Here we search for the share of Si replaced by Sn that gives SiGe (zinc blende) a lattice parameter a of 5.658 Å, to within 0.020 Å. The calculations are done with SevenNet-0, using SevenNet 0.13.0. Only the following settings are open to us for calculations: 0, 25, 75 and 100 %. Any answer must come from one of these.

To start, we run the calculation at 100 %. It gives 6.215 Å. A value that is too high at an extreme setting narrows the search a good deal: only the settings on one side are left. Following this, we move on to 25 %. The calculation gives 5.719 Å. We are closer now, though not yet there. Continuing the same way to 0 % gives 5.596 Å. Here no available setting gives the target. The neighbouring settings 0 % and 25 % give results on either side of 5.658 Å, yet both fall outside the tolerance. The nearest result comes from 25 %, which gives 5.719 Å. If we draw a straight line between the two results, it meets the target at about 13 %.